Our aim was to tune the share of La replaced by Y until the mean nearest-neighbour distance of LaS (rock salt) came within 0.01 Å of 2.76 Å. All runs were done in VASP with PBE. The runs were limited to 0, 33.3, 66.7 and 100 %, so no other settings were available to us.

The first run, at 66.7 %, gives 2.78 Å. The result is too high. With only one point the direction is unclear, so we checked 33.3 % as well: 2.84 Å. This moved away from the target, so the next run is on the other side, at 100 %: 2.76 Å. That lies within the tolerance of the target, so no more runs are needed.